# SiO2 (rutile) and its basal-plane lattice thermal conductivity at 300 K: a scan of strain along [100] under uniaxial stress

At which strain along [100] under uniaxial stress does the basal-plane lattice thermal conductivity at 300 K of SiO2 (rutile) come to 78 W/(m K), within 1 W/(m K)? Calculations with r2SCAN, run in VASP 6.6.1, are used to find out. Results can only be obtained for -3, -2, -1 and 0 %.

The search begins at 0 %, which gives 69 W/(m K).

With the first result too low at an end of the range, only one side of the settings was left to try. Setting -2 % came next and yielded 78 W/(m K).

This lies within the tolerance, so the search ends here.